### Picking one of the crystals that contain aluminium by its bulk modulus

Here we ask which of 12 crystals that contain aluminium comes within 6.0 GPa of a bulk modulus of 77.5 GPa. Calculations with PBEsol in Quantum ESPRESSO are run for one candidate after another. Earlier calculations give us a starting point: the formation energy of each candidate, shown in the table below.

\begin{tabular}{lrr}
\hline
candidate & structure & formation energy (eV/atom) \\
\hline
Al2GaInO6 & P-3m1 & -2.39 \\
AlAgTe2 & I-42d & -0.28 \\
Al2Ru & Fddd & -0.69 \\
AlAgAs2P2 & C2 & -0.08 \\
AlHgSbSe & R3m & -0.24 \\
ZnAl4CdO8 & F-43m & -2.59 \\
Al5As4P & R3m & -0.46 \\
AlCu2Ru & F-43m & -0.14 \\
Al2Cu & antifluorite & -0.19 \\
ScAl2InN4 & I-4 & -1.15 \\
Al3RhRu2 & P-3m1 & -0.81 \\
AlCdCuHgSe4 & I-4 & -0.48 \\
\hline
\end{tabular}

When choosing among crystals that contain aluminium, it helps that a higher formation energy has mostly gone with a lower bulk modulus in earlier results for such crystals. We let this guide the search.

We begin with AlAgAs2P2, which gives 58.5 GPa.

We are too low, which points to a crystal with a lower formation energy. With −0.28 eV/atom, AlAgTe2 fits, and it gives 50.4 GPa.

Here the rule of thumb did not hold, since AlAgTe2 moved the result away from the target. The formation energy is only part of the picture, and the search continues. We are too low, which points to a crystal with a lower formation energy. With −0.69 eV/atom, Al2Ru fits, and it gives 179.9 GPa.

A straight line through the last two results puts the target at a formation energy of about −0.37 eV/atom. Of the candidates left, Al5As4P comes nearest (−0.46 eV/atom), and it gives 74.7 GPa.

So this crystal is the one we were searching for, and we can stop here.